### Finding the right biaxial strain in the (0001) plane for a chosen volume per atom in Zn2SeS (P3m1)

The question here is which biaxial strain in the (0001) plane brings the volume per atom of Zn2SeS (P3m1) to 21.111 Å³, within 0.040 Å³. We answer it with Stillinger-Weber calculations in LAMMPS 22 Jul 2025. Results can be obtained for -1, 0, +1 and +2 % and nothing in between.

We start at +2 % and get 21.808 Å³.
The value so far is too high. Since stretching a crystal usually gives it more volume, the next setting to try is 0 %, which gives 21.326 Å³.
Drawing a straight line through the last two results puts the target near -0.9 %. We take -1 %, the closest setting on offer, and get 21.087 Å³.
That does it. At -1 %, the result of 21.087 Å³ meets the target of 21.111 Å³, after three runs.